The aim was a band gap of 2.904 eV for Na4SeS (P4/mmm), within 0.003 eV, by adjusting the biaxial strain in the (001) plane. All runs were r2SCAN+D3(BJ) calculations in GPAW. I should mention that I'm limited to -2, -1, 0, +1 and +2 %, and runs at any other setting aren't possible.

The first run, at 0 %, gave 2.887 eV. Since the result is below the target and one run says nothing about the direction, I ran a second calculation at -1 %, which came to 2.904 eV. This meets the target of 2.904 eV. The answer is therefore -1 %, with 2.904 eV, found in two runs.